## YGa2 (P6/mmm) and strain along [0001] under uniaxial stress: a step-by-step search for a wanted volume per atom

Here we search for the strain along [0001] under uniaxial stress that brings the volume per atom of YGa2 (P6/mmm) to 19.84 Å³, to within 0.04 Å³. Each trial is a calculation with PBEsol in VASP. Only -3, -1.5, 0, +1.5 and +3 % are available as settings for the runs, and any answer must be chosen from among them.

Our first calculation, at 0 %, yields 20.18 Å³. Since the result so far is too high and since stretching a crystal usually gives it more volume, the sensible next step is -3 %. Running it gives 19.87 Å³. This is close enough to 19.84 Å³ to count as a match, so no further runs are needed. In total we made two runs.